The volume per atom is to be calculated, candidate by candidate, for 11 crystals that contain sulfur until one matches 13.452 Å³ within 0.900 Å³. All runs use PBEsol in VASP 6.6.1. For all candidates, the mean atomic mass is available beforehand:

```
candidate,structure,mean atomic mass (u)
Cs4SnTe2S2,Cmm2,107.74
WSO6,P42_12,38.99
Zn3TeS2,Cmc2_1,64.64
K4Li4TeS3,I4mm,33.99
LaLuMgS4,I4mm,66.63
Pb4TeSeS2,P3m1,137.44
MgCo4S6,R-3,41.13
Cd5HgSeS5,P3m1,83.49
WSnS5,C2,66.12
Na4SrCS,P-6m2,31.95
CoMo2S4,C2/m,54.15
```

Among crystals that contain sulfur, previous calculations indicate that those with a higher mean atomic mass tend to have a larger volume per atom. The search uses this trend. First, LaLuMgS4 is calculated, yielding 21.464 Å³. The value is too high. Next comes WSO6, with a lower mean atomic mass of 38.99 u, giving 13.563 Å³. With the target of 13.452 Å³ met, this crystal is the one sought, found after two runs.